Matching a target minimum direct gap among crystals that contain germanium

We search 8 crystals that contain germanium for one with a minimum direct gap of 3.007 eV within 0.080 eV, calculating the minimum direct gap with PBEsol+U in SIESTA for one candidate at a time. For each candidate, the volume per atom is known from earlier calculations and appears in the table below.

```
candidate,structure,volume per atom (Å³)
GeO2,rutile,9.68
TiGeN2O,Cc,15.63
SiGeO4,Cmmm,8.76
GeSnO4,Cmmm,11.10
ZrGeO4,I-4m2,12.70
Si2GeO6,C222,14.56
TiGeO4,Cmmm,10.20
SiGeO4,P2_1/c,8.73
```

Among crystals that contain germanium, a larger volume per atom mostly goes with a larger minimum direct gap in earlier results. We use this trend to choose the next candidate.

The first candidate, TiGeO4, gives 1.300 eV.

Being below the target, this points to a crystal with a larger volume per atom, and ZrGeO4, at 12.70 Å³, yields 2.973 eV.

This crystal is the one sought, and the search ends.